This search looks for the strain along [110] under uniaxial stress that brings the band gap of C (diamond) to 4.31 eV, within 0.01 eV, using r2SCAN in VASP 6.6.1. Calculations are available at -2.4, -1.6, -0.8 and 0 % and at no other settings.

A first calculation at 0 % yields 4.33 eV. −1.6 % comes next, because the first run, made at an extreme setting, gave too high a value and left settings on one side only. Result: 4.20 eV. The results at −1.6 % and 0 % bracket the target. A run at −0.8 %, in between, gives 4.27 eV. The target of 4.31 eV is bracketed by −0.8 % and 0 %, adjacent settings whose results both fall outside the tolerance. The nearer one is 0 % (4.33 eV). By straight-line interpolation the target would be reached at about −0.27 %.

Runs described so far, listed in the order made:

| strain (%) | band gap (eV) |
|---|---|
| 0 | 4.33 |
| −1.6 | 4.20 |
| −0.8 | 4.27 |